This work finds, by PET-MAD-S 1.6+D3(BJ) calculations with UPET, the pressure for which the density of Mg3TeSeS (P3m1) equals 3.34 g/cm³ to within 0.01 g/cm³. We considered exclusively the values 0, 0.5, 1 and 2 GPa.

At 0 GPa, the initial calculation yields 3.21 g/cm³.

At this stage the result is too low. It is known that pressure raises the density. The search therefore moves to 0.5 GPa, which yields 3.25 g/cm³.

A straight line through the last two runs reaches the target near 1.62 GPa. The nearest available setting, 2 GPa, gives 3.34 g/cm³.

The result agrees with the target of 3.34 g/cm³ within the tolerance, and the search is complete.